We want the biaxial strain in the (001) plane at which AlGa2SbAs2 (I-4m2) has a maximum zone-centre phonon frequency without LO shift of 341.2 cm⁻¹, give or take 0.6 cm⁻¹. I used PBE in GPAW to find it. The runs are limited to -0.5, 0, +0.5 and +1 %.

The first run, at 0 %, gives 345.3 cm⁻¹.

That lies above the target. A second run at +1 % was needed to find the direction. It gives 339.3 cm⁻¹.

The linear estimate from the last two runs is about +0.68 %. I used +0.5 %, the closest setting, and got 342.3 cm⁻¹.

So there is no setting that works. 341.2 cm⁻¹ lies between what +0.5 % and +1 % give, and they are adjacent. Both results are outside the tolerance. Of the two, +0.5 % is closer at 342.3 cm⁻¹. A straight-line estimate gives about +0.68 % for the target.